For BaSrHfSnO6 (Pmmm), the strain along [010] under uniaxial stress is to be found at which the minimum direct gap equals 3.369 eV within 0.010 eV. Runs are made with PBE in the unnamed code. Only the settings -1.6, -0.8, 0, +0.8 and +1.6 % can be used for runs.

The initial run is carried out at +0.8 % and gives 3.237 eV. This is too low. Since one run does not show which direction to take, a second run is made at 0 %, giving 3.290 eV.

The last step went in the right direction but not far enough, so -0.8 % is tried next. It gives 3.335 eV. The last two runs, joined by a straight line, put the target at roughly -1.40 %. The run is made at -1.6 %, the nearest available setting, and gives 3.373 eV. With this result inside the tolerance, the search is complete after four runs.